Calculations with PBEsol in VASP are used to find the biaxial strain in the (100) plane at which SiO2 (C222_1) attains a density of 2.41 g/cm³, to within 0.01 g/cm³. Calculations are available only at the settings -4.5, -3, -1.5 and 0 %.

Starting at 0 %, the calculation returns 2.16 g/cm³.

It is known that stretching a crystal usually lowers its density. As the result so far is too low, the search moves to −1.5 %, where the value is 2.25 g/cm³.

The last two runs, joined by a straight line, point to roughly −4.2 %. At −4.5 %, the closest setting that can be used, the result is 2.41 g/cm³.

With the result inside the tolerance, the search is complete after three runs.